Of 10 crystals that contain antimony, the one whose band gap equals 1.8 eV to within 0.1 eV is to be identified. Calculations are done singly, with mBJ using VASP. The geometries were not relaxed in these calculations but taken from an earlier relaxation with PBEsol. The mean atomic mass is already known for every candidate and is listed below.

| candidate | structure | mean atomic mass (u) |
|---|---|---|
| Ga4SbAs2P | P-42m | 73 |
| AlInSbAs | Pmm2 | 85 |
| GeSb2S4 | I-4m2 | 63 |
| B2SbAs | R3m | 55 |
| Al6SbAsP4 | Cm | 40 |
| AlGaIn2Sb4 | P-4m2 | 102 |
| In2Sb2Te5Se | Cm | 119 |
| Al3In3SbAs2P3 | Cm | 66 |
| KCdSb | P4/nmm | 91 |
| Hf2Pb4Sb2O13 | Imm2 | 78 |

Among crystals that contain antimony, a higher mean atomic mass has in earlier results mostly gone with a smaller band gap, and the selection is made accordingly.

The search began with In2Sb2Te5Se. Its band gap came out as 0.0 eV. The value lies below the target. The next calculation was for Al3In3SbAs2P3, which has a lower mean atomic mass (66 u), and the result was 1.5 eV. A linear estimate from the last two results placed the target at a mean atomic mass of about 55 u. The nearest candidate left was B2SbAs (55 u), which gave 1.1 eV. For B2SbAs, the result moved in the wrong direction. This shows that the mean atomic mass is not all that matters. The search continues with the remaining candidates. As the value is too low, the search moved to a lower mean atomic mass, choosing Al6SbAsP4 (40 u). The calculation gave 1.8 eV. The result matches the target of 1.8 eV, so this is the crystal that was looked for. The search took four runs.